Problem: which of 10 crystals that contain boron has a formation energy of -2.349 eV/atom, to within 0.100 eV/atom? We calculate the formation energy with PBE in VASP, one candidate at a time. Previous calculations have already given the volume per atom of all candidates, summarised below.

| candidate | structure | volume per atom (Å³) |
|---|---|---|
| LiBO2 | I-42d | 7.3 |
| GaCuBTe4 | I-4 | 26.6 |
| TbMn2Ir2B4 | P4_2 | 11.7 |
| Ga2B3Sb2N3 | Cm | 13.6 |
| Nb7Mn6B2C6 | P6/m | 11.5 |
| LiBSe2 | R3m | 18.5 |
| NaPt3B | P6/mmm | 15.1 |
| AlB2PN2 | I-4m2 | 9.5 |
| LaSc2BO6 | R32 | 12.3 |
| Fe3NiB4 | Cm | 8.0 |

For crystals that contain boron, earlier results suggest a simple rule: a larger volume per atom usually means a higher formation energy. We let this rule steer the search.

The first calculation, for AlB2PN2, gives -0.590 eV/atom. The value exceeds the target, so LiBO2, with a smaller volume per atom of 7.3 Å³, comes next and gives -2.404 eV/atom. The search ends here, since this is the crystal we wanted.